# In-plane stress of Ba2HfTiO6 (P4/mmm) as a function of biaxial strain in the (100) plane

Which biaxial strain in the (100) plane gives Ba2HfTiO6 (P4/mmm) an in-plane stress of −2.5 GPa within 0.5 GPa? Calculations with PBE in VASP 6.6.1 answer this. The accessible settings are limited to -1.6, -0.8, +0.8 and +1.6 %.

The search begins at +0.8 %, with a result of 2.5 GPa. The current value is too high. It is known that more stretching needs more tensile stress. Accordingly, −0.8 % comes next and yields −2.8 GPa.

That matches the target of −2.5 GPa within the tolerance, and the search stops here. Between the runs, interpolation gives about −0.709 % for exactly −2.5 GPa.